**Matching a required formation energy within a set of crystals that contain tin**

Among 12 crystals that contain tin, one with a formation energy of -2.39 eV/atom (within 0.10 eV/atom) is sought. Candidates are calculated one after the other with PBE in SIESTA.

Values of volume per atom known from earlier calculations are listed below for each candidate:

```json
[
  {"candidate": "Mg2SiSnO6", "structure": "R3", "volume per atom (Å³)": 10.482},
  {"candidate": "Cu2AgSn", "structure": "P-6m2", "volume per atom (Å³)": 18.449},
  {"candidate": "SnPbTeS", "structure": "R3m", "volume per atom (Å³)": 30.414},
  {"candidate": "Zr2SnPbO6", "structure": "P4/mmm", "volume per atom (Å³)": 14.633},
  {"candidate": "Ba2RuSnO6", "structure": "P4/mmm", "volume per atom (Å³)": 14.191},
  {"candidate": "SiSn", "structure": "P-3m1", "volume per atom (Å³)": 28.018},
  {"candidate": "Sn3PbS4", "structure": "Pm-3m", "volume per atom (Å³)": 25.997},
  {"candidate": "Cu2SnBi", "structure": "Pmmn", "volume per atom (Å³)": 21.732},
  {"candidate": "Zr2SnN4", "structure": "Imma", "volume per atom (Å³)": 13.988},
  {"candidate": "BaLaSn2O6", "structure": "R32", "volume per atom (Å³)": 15.407},
  {"candidate": "Si3Ge8Sn2Pb", "structure": "Cm", "volume per atom (Å³)": 26.390},
  {"candidate": "Cs2SnPbICl5", "structure": "Pmmm", "volume per atom (Å³)": 39.673}
]
```

For crystals that contain tin, earlier results show that a larger volume per atom mostly goes with a higher formation energy. This was used to guide the choice.

Cs2SnPbICl5 was calculated first and gives -1.59 eV/atom. Too high a value is obtained, so the search moves to a smaller volume per atom. SiSn, at 28.018 Å³, gives 0.25 eV/atom. The rule of thumb fails for SiSn, whose result is further from the target. This shows that volume per atom is not the whole story, and the search continues. To bring the result down, Mg2SiSnO6 was tried, having a smaller volume per atom of 10.482 Å³. It gives -2.33 eV/atom. The search therefore stops here, since this is the crystal that was sought.